We seek the strain along [100] under uniaxial stress at which PbZrO3 (Amm2) has a mean nearest-neighbour distance of 2.1135 Å. A deviation of 0.0006 Å is accepted. The mean nearest-neighbour distance is calculated with PBE, using VASP. Calculations are available only at the following settings: -2.4, -1.6, -0.8 and 0 %.

The first setting is -1.6 %. It gives 2.1062 Å. The current value is too low. We recall that stretching a crystal usually moves its atoms apart. This points to 0 % as the next setting, and the calculation gives 2.1134 Å. The result is close enough to 2.1135 Å. The search is complete after two runs.